Calculations with rSCAN in VASP 6.6.1 were used to find the pressure that brings the density of TaNbO5 (Cmcm) to 4.650 g/cm³ within 0.040 g/cm³. The computed settings are restricted to 0, 2, 4 and 8 GPa.

The search starts at 0 GPa, with a result of 4.467 g/cm³. It is known that pressure raises the density. As the value so far is too low, the next run used 2 GPa and yielded 4.546 g/cm³.

The last two results, connected by a straight line, meet the target at about 4.6 GPa. At 4 GPa, the closest available setting, the result is 4.658 g/cm³. This value lies within the tolerance of the target, and the search stops here.